# Band gap of CdAgPO4 (Cmcm) as a function of biaxial strain in the (001) plane

At which biaxial strain in the (001) plane does the band gap of CdAgPO4 (Cmcm) reach 1.47 eV, within 0.01 eV? This is determined by calculations with r2SCAN in VASP 6.6.1. The crystal structures had been relaxed with PBEsol before these calculations. No settings other than -1.5, -1, -0.5 and 0 % were considered in the calculations.

The value obtained in the first run, at 0 %, is 1.44 eV. The extreme setting used first gave too low a value. Consequently, only the settings on one side were left to be tried, and the run with -0.5 % followed, yielding 1.47 eV. The target 1.47 eV is thereby reached within the tolerance, and no further runs were made.